# Biaxial strain in the (0001) plane and the volume per atom of HfFe2MoSb2 (R3m)

Calculations with PBEsol in VASP 6.6.1 were used to find at which biaxial strain in the (0001) plane the volume per atom of HfFe2MoSb2 (R3m) came to 17.445 Å³, within 0.010 Å³. The calculations could be set up only at the following settings: 0, +0.5, +1 and +1.5 %.

At +1 %, the first result was 17.344 Å³.

The value so far was too low. Since stretching a crystal usually gives it more volume, the next run used +1.5 %, which gave 17.440 Å³.

Since this lay within the tolerance, the search was complete.